### A search among crystals of space group P4_2/mnm for a chosen density

To find a crystal among 11 crystals of space group P4_2/mnm with a density of 4.4 g/cm³, within 0.1 g/cm³, the candidates were calculated one by one with SevenNet-0, using SevenNet. The mean atomic mass of each candidate was already known and is listed in the following table.

```
candidate  mean atomic mass (u)
MgTa2O6                    53.6
HfNb2O6                    51.1
SiO2                       20.0
CaNb2Se6                   77.7
SnO2                       50.2
MgNb2Se6                   76.0
Nb2CdSe6                   85.8
Li3CuO3                    18.9
VO2                        27.6
GeO2                       34.9
PbO2                       79.7
```

The choice was guided by earlier results for crystals of space group P4_2/mnm, in which a higher mean atomic mass mostly went with a higher density.

1. The calculation for HfNb2O6, the first candidate, gave 6.8 g/cm³.
2. The value exceeded the target, and Li3CuO3, whose mean atomic mass of 18.9 u was lower, was calculated next. It gave 3.1 g/cm³.
3. From the last two results, a straight line suggested a mean atomic mass of about 30.2 u. Among those left, VO2 was nearest at 27.6 u, and its result was 4.4 g/cm³.

This was the crystal that had been sought, and the search ended there.